Target uniaxial stress of TiAl2CoNi2 (Amm2): scan over strain along [010] under uniaxial stress

The question was at which strain along [010] under uniaxial stress the uniaxial stress of TiAl2CoNi2 (Amm2) would come to 2.8 GPa, with a tolerance of 0.3 GPa. Calculations with MACE-MPA-0 in MACE were used to answer it. Runs were limited to -1.6, -0.8, +0.8 and +1.6 %, and the answer was sought among these settings only.

We started at −0.8 %, which gave −1.3 GPa. Because more stretching needs more tensile stress, a value that was too low pointed towards +0.8 %. The run at +0.8 % gave 1.4 GPa.

The last two runs, joined by a straight line, pointed to about +1.63 %. The next run was therefore made at +1.6 %, the nearest available setting, and gave 2.8 GPa. With this result inside the tolerance, the search was complete after three runs.